Out of 13 crystals of space group P-3m1 that contain sulfur, I wanted one whose density came to 3.85 g/cm³ within 0.10 g/cm³. I ran PBE calculations in VASP, one candidate after another. I already had the mean atomic mass for all candidates:

\begin{tabular}{lr}
\hline
candidate & mean atomic mass (u) \\
\hline
In3Te2S & 105 \\
Gd2SO2 & 76 \\
Nb2BiPS4 & 69 \\
Ge3Te2S & 84 \\
NaCu4S4 & 45 \\
Nd2SO2 & 71 \\
Zr2InS3 & 66 \\
Y2NbTe2S & 93 \\
BaLi2S2 & 43 \\
ScGa2InS6 & 49 \\
Cs2BaTiS4 & 72 \\
Au3Bi2PS6 & 103 \\
Fe3Se2S & 60 \\
\hline
\end{tabular}

In earlier results for crystals of space group P-3m1 that contain sulfur, the density was mostly higher when the mean atomic mass was higher, which I used to pick the next candidate. The first candidate was Nd2SO2, and its density came out as 6.37 g/cm³. The result was above the target, so the next candidate needed a lower mean atomic mass. I chose BaLi2S2 (43 u), which gave 3.14 g/cm³. A linear estimate from the previous two results put the target at a mean atomic mass near 49 u. Next was ScGa2InS6, whose mean atomic mass of 49 u was the closest left, and it came out at 3.80 g/cm³. Since that was close enough to 3.85 g/cm³, this crystal was the one sought.